We are looking for a transverse speed of sound of 1.501 km/s, within 0.100 km/s, among 13 crystals of space group I-42d. The transverse speed of sound is calculated for one crystal at a time, with PBEsol in VASP.

For every candidate the mean atomic mass is already known. Here it is:

| candidate | mean atomic mass (u) |
|---|---|
| TiAlN2 | 26 |
| MgPbP2 | 73 |
| GaAlN2 | 31 |
| TiS2 | 37 |
| InAuTe2 | 142 |
| SnS2 | 61 |
| LiAlTe2 | 72 |
| ZnCdTe2 | 108 |
| InBN2 | 38 |
| Al2TeC | 48 |
| GaAgTe2 | 108 |
| ScCuS2 | 43 |
| Si2GeC | 35 |

Among crystals of space group I-42d, a higher mean atomic mass has mostly gone with a lower transverse speed of sound in earlier results, which tells us where to look. We start with Si2GeC, which gives 4.948 km/s. Since the result exceeds the target, the next candidate has a higher mean atomic mass. This is ZnCdTe2 (108 u), which gives 1.772 km/s. Too high a result points to a higher mean atomic mass, and InAuTe2, at 142 u, is calculated next, yielding 1.494 km/s. This crystal meets the target, and we have found it after three runs.